We calculate the minimum direct gap of AlInAsP (Pmm2) with GLLB-SC in GPAW 26.7.0 at several values of the pressure, and stop when it reaches 2.259 eV within 0.010 eV. We relax the crystal structures with PBEsol before these calculations. We restrict the search to 0, 1.5, 3 and 6 GPa, since the setup allows runs at these settings only.

At 0 GPa, the first calculation yields 2.112 eV. Because the first run starts at the end of the available range and falls short of the target, the search continues only on the remaining side. Setting 3 GPa follows and yields 2.319 eV.

A straight line through the last two runs reaches the target at about 2.1 GPa. The nearest available setting is 1.5 GPa, and it gives 2.252 eV. The value is close enough to 2.259 eV, so no further runs follow.